**The band gap of crystals that contain yttrium and the search for a wanted value**

The task is to find one of 10 crystals that contain yttrium whose band gap is 1.770 eV, within 0.200 eV. The band gap is obtained from calculations with SOGGA in VASP, made for a single candidate at a time.

As a starting point, the following table lists the mean nearest-neighbour distance for each candidate, as known from earlier calculations.

| candidate | structure | mean nearest-neighbour distance (Å) |
|---|---|---|
| Y2O3 | R-3c | 2.22 |
| YAlO3 | R-3c | 1.95 |
| YN | rock salt | 2.42 |
| LaYV2O8 | I-4 | 1.84 |
| YVO4 | I4_1/a | 1.83 |
| LaYO3 | P-6m2 | 2.32 |
| YSc2InN4 | P4/mmm | 2.31 |
| YAl3O6 | R3 | 1.90 |
| Y3AlO6 | R3 | 2.03 |
| YTaO4 | P2/c | 1.98 |

Earlier results for crystals that contain yttrium show that those with a larger mean nearest-neighbour distance mostly have a smaller band gap. This guides the choice among the candidates. Taking YAlO3 as the first candidate, we obtain a band gap of 5.011 eV. This is too high, so a crystal with a larger mean nearest-neighbour distance comes next: LaYO3, whose mean nearest-neighbour distance is 2.32 Å. It gives 1.719 eV. The value lies within the tolerance, so this is the crystal the search was meant to find.